Finding a target formation energy within crystals that contain sodium

Which of 9 crystals that contain sodium has a formation energy of -4.02 eV/atom, within 0.06 eV/atom? Candidates are calculated one by one with PET-MAD-S 1.6+D3(BJ) in UPET 0.3.1. Earlier calculations give the mean nearest-neighbour distance of each candidate:

```
candidate   structure  mean nearest-neighbour distance (Å)
NaAgCl2        P4/mmm                                 2.77
Na2CdCl2F2     P4/mmm                                 2.47
NaBiS2           Fdd2                                 2.71
Rb3NaH4         Pm-3m                                 2.86
NaCl        rock salt                                 2.78
NaYF4            R-3m                                 2.25
NaAsF4           R-3m                                 2.15
Na8Se3S         Pm-3m                                 2.85
CsNa2CuS2        P4mm                                 2.57
```

Earlier results for crystals that contain sodium show that a larger mean nearest-neighbour distance mostly goes with a higher formation energy. This guides the choice.

NaBiS2 comes first, with a formation energy of -0.96 eV/atom. Above target, so NaYF4 is chosen for its smaller mean nearest-neighbour distance of 2.25 Å. It yields -4.00 eV/atom. That matches -4.02 eV/atom within the tolerance, so this is the crystal.